At what pressure does the change in volume per atom of NaAs (P2_12_12_1) come to -12.17 %, give or take 0.40 %? This search answers the question with PET-OMat-S calculations run in UPET. Runs are available at 1, 2, 3 and 4 GPa and at no other settings.

Starting at 1 GPa, we get a result of -3.86 %. With the first run at a limit of the range and its value too high, the remaining choices all lie on one side. The run at 3 GPa yields -9.83 %. Fitting a straight line through the last two runs, we expect the target near 3.8 GPa. The closest setting available is 4 GPa, and there the result is -12.26 %. With this result inside the tolerance, we stop after three runs.